**Finding the biaxial strain in the (001) plane that gives SiC (zinc blende) a chosen density**

This search uses PBEsol in Quantum ESPRESSO 7.5 to find the biaxial strain in the (001) plane at which SiC (zinc blende) reaches a density of 3.182 g/cm³ within 0.006 g/cm³. Only a fixed set of settings is available for the runs, namely 0, +1, +2 and +3 %.

The first run, at +3 %, gives 3.106 g/cm³.

The result so far is too low. Since stretching a crystal usually lowers its density, the next setting should lie on the side that corrects this, so we ran +1 %, which gave 3.181 g/cm³.

The value is within the tolerance, which completes the search after two runs.